## Finding the pressure that gives CO2 (P3_221) a target minimum direct gap

Target: a minimum direct gap of 6.392 eV for CO2 (P3_221), to within 0.010 eV, by varying the pressure. Calculations were done with PBEsol in VASP 6.6.1. The settings open to us are limited to 0, 2.5, 5, 7.5 and 10 GPa.

The first run, at 0 GPa, gives 6.268 eV. The opening run used the end setting and fell short. Only one side of the range is left to try, so the next run uses 2.5 GPa, giving 6.330 eV. From the last two runs, a linear estimate gives roughly 5.0 GPa. The run at 5 GPa, the closest available, yields 6.391 eV. That is within the tolerance of the target, so the search stops here.